Using PBEsol in VASP, I look for the biaxial strain in the (100) plane at which the maximum zone-centre phonon frequency without LO shift of Ba2HfTiO6 (Amm2) equals 685.72 cm⁻¹, within 3.00 cm⁻¹. For this exercise, runs are possible at -2.4, -1.2, 0, +1.2 and +2.4 % only.

At 0 %, the first result is 716.65 cm⁻¹. I am above the target and do not yet know in which direction to go. At -1.2 % I get 701.03 cm⁻¹.

According to a linear estimate from the last two runs, about -2.4 % should hit the target. The nearest available choice is -2.4 %. It yields 684.16 cm⁻¹. This meets the target of 685.72 cm⁻¹ within the tolerance, and the search stops.